## Searching crystals of space group R3m for a wanted mean nearest-neighbour distance

Among 14 crystals of space group R3m, which one reaches a mean nearest-neighbour distance of 2.5210 Å, to within 0.0300 Å? Candidates are calculated one by one with GFN1-xTB in tblite. The mean atomic mass of each candidate is already known and is listed below.

```
candidate	mean atomic mass (u)
Al4GaAsP4	37.6
In4AsP2N	76.3
ZrSi4GeN8	27.7
Al3GaAs2P2	45.3
In4AsP3	78.4
AlB3P2N2	18.7
In8As5P3	86.6
AlB6P7	22.0
SiGe9	68.2
MgGa2O4	32.5
Ga3BiO7	48.2
AlIn3As2P2	72.9
Si6Ge2PbC5	41.5
Al3In2As5	68.5
```

The choice is guided by earlier results for crystals of space group R3m. In these, crystals with a higher mean atomic mass mostly also have a larger mean nearest-neighbour distance.

The calculation for AlB6P7, the first candidate, gives 2.0114 Å. Below target. The next choice is SiGe9, with a higher mean atomic mass of 68.2 u, giving 2.4992 Å. With this, the crystal that meets the target of 2.5210 Å is found, and the search ends.